How to search crystals of space group P-6m2 that contain tin for a target lattice parameter a

Our goal is a crystal with a lattice parameter a of 4.49 Å, within 0.01 Å, chosen from 8 crystals of space group P-6m2 that contain tin. The calculations use GFN1-xTB in tblite, and we run them for one candidate at a time. For each candidate, the mean atomic mass is already available. The table below lists it.

```
candidate,mean atomic mass (u)
Si2GeSn,61.88
Ge3Sn,84.15
Ge2Sn,87.99
SiSn3,96.05
SiSn,73.40
GeSn,95.67
Si5Sn,43.19
SnC11,20.90
```

Among crystals of space group P-6m2 that contain tin, a higher mean atomic mass mostly goes together with a larger lattice parameter a, as earlier results show. This gives us a useful hint for choosing the next candidate.

We start with Si2GeSn, whose lattice parameter a comes out as 4.08 Å.

Too low. So the next pick has a higher mean atomic mass. Ge2Sn, with 87.99 u, gives 4.23 Å.

Too low, so next comes SiSn3 with a higher mean atomic mass of 96.05 u, giving 4.48 Å.

This falls within the tolerance, so the search is complete after three runs, and this crystal is our answer.